**Finding the share of Zn replaced by Cd that gives Zn2SeS (Pmn2_1) a chosen lattice parameter c**

Using PET-OMat-S in UPET 0.3.1, we look for the share of Zn replaced by Cd that brings the lattice parameter c of Zn2SeS (Pmn2_1) to 6.6270 Å, within 0.0300 Å. The runs can only be made at the following settings: 0, 25, 50, 75 and 100 %.

We start at 50 %. This gives 6.7419 Å. That is too high. To find out which way to move, a second run at 0 % is needed. It gives 6.4734 Å. The last two runs define a straight line, which crosses the target at about 29 %. At 25 %, the nearest available setting, the result is 6.6316 Å. This meets the tolerance, and the search finishes.